## Adjustment of the strain along [100] under uniaxial stress for a chosen transverse strain of HfMn3Fe3Ge6 (P2)

I searched for the strain along [100] under uniaxial stress at which the calculated transverse strain of HfMn3Fe3Ge6 (P2) equals 0.443 % within 0.040 %. All runs used PET-OMat-S in UPET. Only a fixed set of settings could be run, namely -2, -1, +1 and +2 %.

The first run, at -1 %, gave 0.229 %. It is known that a crystal that is stretched in one direction usually shrinks across it. Because the current value was too low, this pointed to -2 % as the next setting, and the run there gave 0.451 %.

The result meets the target of 0.443 % within the tolerance, which ended the search after two runs. An interpolation between the runs places the exact value of 0.443 % at about -1.96 %.